Which pressure brings the maximum zone-centre phonon frequency without LO shift of Ba2LaRuO6 (P-1) to 752.63 cm⁻¹, give or take 4.00 cm⁻¹? The calculations below, done with PBEsol in the unnamed code, settle it. Keep in mind that calculations could only be done for 0, 4, 8 and 16 GPa.

The first run, at 0 GPa, gives 729.20 cm⁻¹. With the first run at the end of the range already too low, the search could only move one way. Running 4 GPa gave 754.05 cm⁻¹. That is within tolerance of the target, so the search stops here.